This part concerns ZrHfTi2Si2Ge2 (Pm). Using r2SCAN calculations in VASP, I search for the biaxial strain in the (100) plane at which its density is 7.27 g/cm³, give or take 0.02 g/cm³. My runs are restricted to -3, -2, -1 and 0 %.

My first calculation was at -3 %. The result is 7.32 g/cm³. The value so far was too high. Since stretching a crystal usually lowers its density, I moved to -1 %, on the side this points to, and obtained 7.16 g/cm³. The linear estimate from the last two runs is about -2.4 %. At -2 %, the nearest setting I can use, the result is 7.24 g/cm³. I end this search without a setting that fits. The results for the neighbouring settings -3 % and -2 % lie on either side of 7.27 g/cm³, yet both fall outside the tolerance. I report -2 % as the closest, with 7.24 g/cm³, and note that a straight line between the two results would reach the target at about -2.4 %.

For reference, here are the runs from this report in the order in which I carried them out.

\begin{tabular}{lr}
\hline
strain (\%) & density (g/cm³) \\
\hline
-3 & 7.32 \\
-1 & 7.16 \\
-2 & 7.24 \\
\hline
\end{tabular}